Among 9 crystals that contain boron, one with an effective electron mass of 0.290 mₑ, within 0.020 mₑ, was sought. The effective electron mass was calculated for one candidate at a time with CP2K 2026.2 at the LDA level.

Values of minimum direct gap from earlier calculations are collected below for all candidates.

| candidate | structure | minimum direct gap (eV) |
|---|---|---|
| GaInB2N4 | Pm | 0.8 |
| Sc2BN3 | P3m1 | 2.2 |
| AlBSbAs | R3m | 1.4 |
| InBN2 | I-42d | 2.1 |
| BN | zinc blende | 8.8 |
| Al2BAs2P | I-4m2 | 1.0 |
| AlB5N6 | P-62m | 3.7 |
| AlB2N3 | I-4m2 | 3.6 |
| B3AsP2 | Cm | 1.4 |

The selection is guided by earlier results for crystals that contain boron, in which a larger minimum direct gap mostly went with a larger effective electron mass. The search was started with BN. Its effective electron mass was found to be 0.387 mₑ. Since the last result was too high, a candidate with a smaller minimum direct gap was taken. For AlB5N6 (3.7 eV), 0.926 mₑ was obtained. Contrary to the rule of thumb, the result for AlB5N6 departed from the target. The minimum direct gap alone is thus insufficient as a guide, and the search was continued. A result above the target was obtained, so GaInB2N4 was selected, having a smaller minimum direct gap of 0.8 eV. The calculation gave 0.282 mₑ. This crystal meets the tolerance and is recorded as the result of the search, which required three runs.